This search covers 10 crystals of space group Cm. It seeks a band gap of 0.55 eV (tolerance 0.09 eV) and calculates it with HSE06 in the unnamed code for one candidate at a time. Candidates and their formation energy, known from earlier calculations:

```json
[
  {"candidate": "ZnAu2SnSe3S", "formation energy (eV/atom)": -0.31},
  {"candidate": "MgCdTe2", "formation energy (eV/atom)": -0.82},
  {"candidate": "Ga3BP3N", "formation energy (eV/atom)": -0.23},
  {"candidate": "Ga3BAs3N", "formation energy (eV/atom)": -0.11},
  {"candidate": "AlGa3GeSb2Te", "formation energy (eV/atom)": -0.25},
  {"candidate": "ZnCdSe2", "formation energy (eV/atom)": -0.80},
  {"candidate": "Cu2GeSe3", "formation energy (eV/atom)": -0.26},
  {"candidate": "Ga3BSb3N", "formation energy (eV/atom)": 0.15},
  {"candidate": "ZnAg2SnSe3S", "formation energy (eV/atom)": -0.46},
  {"candidate": "Gd3GaO6", "formation energy (eV/atom)": -2.99}
]
```

Among crystals of space group Cm, a higher formation energy has mostly gone with a smaller band gap in earlier results, and the choice follows this. The search starts with ZnCdSe2, which gives 1.82 eV. Too high, so next is Ga3BSb3N, with its higher formation energy (0.15 eV/atom). It comes out at 0.00 eV. The last two results, on a straight line, call for a formation energy near -0.14 eV/atom. Ga3BAs3N comes closest with -0.11 eV/atom and gives 0.00 eV. That is too low, so a crystal with a lower formation energy is next: ZnAu2SnSe3S, at -0.31 eV/atom. It gives 0.50 eV. The match to 0.55 eV identifies this crystal as the one sought. Four runs were made in all.